Searching crystals that contain strontium for a given bulk modulus

The question is which of these 9 crystals that contain strontium has a bulk modulus of 157.0 GPa, within 5.0 GPa. The bulk modulus is calculated with MACE-MPA-0 in MACE, one candidate at a time. Earlier calculations already provide the formation energy of all candidates:

```
candidate,formation energy (eV/atom)
SrPBr (I4mm),-0.88
SrZrNbPbO6 (P2/m),-2.72
Sr4TeS3 (Pm-3m),-1.98
Sr2ZrOsO6 (P4/mmm),-2.57
BaSrSb4O12 (P2/m),-2.09
Sr3Zr2SnO9 (P4/mmm),-3.01
Cs2Sr2Br3Cl3 (P-4m2),-2.28
Sr3GeTe (P3m1),-0.83
SrCuO2 (P4/mmm),-1.85
```

The choice follows a trend seen in earlier results for crystals that contain strontium: those with a higher formation energy mostly have a lower bulk modulus.

For SrCuO2, the first candidate, the result is 109.3 GPa. Too low. The next candidate is Sr2ZrOsO6, whose formation energy is lower at −2.57 eV/atom, and it gives 159.1 GPa. That result is within the tolerance of the target, so this is the crystal the search was after.